The aim is to establish, by PBEsol calculations in SIESTA 5.4.2, the pressure at which the minimum direct gap of TaSbO5 (I4mm) equals 2.007 eV to within 0.005 eV. Structural relaxation was carried out separately, with r2SCAN, prior to these calculations. Only the settings 0, 2, 4 and 8 GPa are available for calculation.

We began at 8 GPa, which gives 2.111 eV.
Because the first setting was at the edge of the range and its value was too high, the remaining settings all lie in one direction. 2 GPa follows and returns 2.065 eV.
Still short of the target, though moving towards it. At 0 GPa, further on, the result is 2.004 eV.
This is within tolerance of the target, so the search ends after three runs.

The following table summarises every run, in the sequence in which each was made.

```
pressure (GPa)  minimum direct gap (eV)
8                                 2.111
2                                 2.065
0                                 2.004
```